Value of the biaxial strain in the (100) plane for a chosen mean nearest-neighbour distance in ZrHfS4 (C2/m)

Calculations with PET-OMat-S+D3(BJ) in UPET 0.3.1 are used to find the biaxial strain in the (100) plane that brings the mean nearest-neighbour distance of ZrHfS4 (C2/m) to 2.5439 Å, within 0.0007 Å. Calculations are available only at the following settings: -1, -0.5, 0, +0.5 and +1 %.

A first run is made at 0 %. It gives 2.5402 Å.

The result is too low, and because stretching a crystal usually moves its atoms apart, the next setting is +0.5 %. It yields 2.5438 Å. The result meets the target of 2.5439 Å within the tolerance, so no further run is needed. The search took two runs.